Calculations with PBEsol in CP2K serve to locate the biaxial strain in the (010) plane at which TiSi2 (Fddd) reaches a volume per atom of 13.69 Å³, within 0.03 Å³. The available settings were limited to -2.4, -1.6, -0.8 and 0 %.

A first run is made at -1.6 % and gives 13.47 Å³. With the value too low, the choice of the next setting follows from the fact that stretching a crystal usually gives it more volume. It is 0 %, with a result of 13.87 Å³. The last two runs, joined by a straight line, point to about -0.72 %. The run is made at -0.8 %, the nearest available setting, with a result of 13.67 Å³. This is within the tolerance, and the search ends after three runs.